The aim is to find, among 14 crystals that contain zirconium, a crystal whose band gap equals 1.81 eV to within 0.20 eV. Candidates are evaluated successively by LAK calculations with VASP 6.6.1. Earlier calculations provide the mean nearest-neighbour distance for every candidate, as summarised in the following table.

| candidate | structure | mean nearest-neighbour distance (Å) |
|---|---|---|
| ZrHf | WC type | 3.21 |
| ZrGeO3 | cubic perovskite | 2.25 |
| ZrTiSi2 | P2/m | 2.62 |
| NaLaZr2O6 | P4/mmm | 2.23 |
| ZrO2 | Pca2_1 | 2.07 |
| Zr3GeO8 | Pmmm | 2.04 |
| Zr4BN3 | Pm-3m | 2.35 |
| PbZrO3 | cubic perovskite | 2.27 |
| ZrMoN2 | P-6m2 | 2.21 |
| BaZrO3 | cubic perovskite | 2.30 |
| Zr2Ni | I4/mcm | 2.76 |
| Ba2ZrSnO6 | P4/mmm | 2.26 |
| SrCaZr2O6 | P4/mmm | 2.25 |
| ZrHf2TiO8 | P-42m | 2.00 |

Among crystals that contain zirconium, previous calculations indicate that a larger mean nearest-neighbour distance generally accompanies a smaller band gap, and the selection is made accordingly.

The initial candidate, Zr2Ni, returns a band gap of 0.00 eV. With the result too low, Zr4BN3 is selected for its smaller mean nearest-neighbour distance (2.35 Å). Its calculated value is 0.00 eV. This result is too low, so a crystal with a smaller mean nearest-neighbour distance is chosen next: Zr3GeO8, with a mean nearest-neighbour distance of 2.04 Å. It gives 2.00 eV. With this result, the desired crystal has been found after three runs in total.